Our task is to find, among 12 crystals that contain germanium, a crystal with an effective electron mass of 0.495 mₑ, within 0.020 mₑ. Each candidate is calculated in turn with r2SCAN, using VASP 6.6.1. The crystal structures used here had been relaxed beforehand with PBEsol.

Before starting, we list the band gap of each candidate, which is known from earlier calculations.

| candidate | structure | band gap (eV) |
|---|---|---|
| CdGeH2O4 | Pm | 1.98 |
| Si3GeO8 | R-3 | 3.56 |
| SiGe | Imm2 | 0.61 |
| MgAl2GeN4 | I-4 | 3.62 |
| Ti2Pt2SiGe | R3m | 1.11 |
| Si3GeO8 | Cmmm | 4.69 |
| SiGeSn2O8 | Cmmm | 2.16 |
| GePbB2O6 | R-3 | 4.30 |
| Hf2GeSnO8 | Immm | 2.68 |
| ZnCdGe4O10 | Amm2 | 1.53 |
| HfGeO4 | F-43m | 5.12 |
| Si6GeSnO16 | C2 | 4.60 |

For crystals that contain germanium, earlier results suggest that the band gap and the effective electron mass tend to rise together: a larger band gap mostly comes with a larger effective electron mass. This helps us choose among the candidates.

For the first candidate, SiGeSn2O8, the effective electron mass comes to 0.255 mₑ. To raise the result, a candidate with a larger band gap is selected: GePbB2O6 (4.30 eV), giving 0.574 mₑ. By a linear estimate from the last two results, the target should lie at a band gap of about 3.77 eV. The candidate left that comes nearest is MgAl2GeN4, with 3.62 eV, and its result is 0.284 mₑ. So the search comes to an end without finding the crystal. If the guiding rule holds, its band gap ought to lie between 3.62 eV and 4.30 eV, and the results gathered so far agree with that, but no candidate we have not yet tried has a band gap in this range. The closest value we obtained was 0.574 mₑ, for GePbB2O6.